## Which of the crystals of three elements has the mean nearest-neighbour distance we want?

The search here runs through 13 crystals of three elements, looking for a mean nearest-neighbour distance of 2.38 Å within 0.02 Å. Each candidate is calculated in turn with MACE-MPA-0, using MACE.

Known values of mean atomic mass for all candidates are collected below.

```
candidate        mean atomic mass (u)
CaZrO3 (Cm)                        36
ZnSnCl6 (R-3)                      50
Co2NiCu2 (Imm2)                    61
ReMoB2 (I4_1md)                    76
Cd2AsBr (R-3m)                     95
ZrSiC2 (P6_3mc)                    36
HfTi4N5 (Immm)                     44
Cr2MoGe6 (C222)                    71
Fe2SiGe (P-6m2)                    53
LiSbS2 (C2/c)                      48
ScGaN2 (Fd-3m)                     36
CsAlO2 (Fd-3m)                     48
Fe3Ni2Pt (C2/m)                    80
```

Guided by earlier results for crystals of three elements, the search relies on the finding that those with a higher mean atomic mass mostly show a larger mean nearest-neighbour distance. First up is ZrSiC2, with a result of 1.97 Å. Below the target, then. Next in line is Co2NiCu2, chosen for its higher mean atomic mass of 61 u, and it gives 2.47 Å. Joining the last two results with a straight line points to a mean atomic mass of roughly 56 u. That makes Fe2SiGe, with 53 u, the next choice. It returns 2.39 Å. This is the crystal the search was looking for, found after three runs.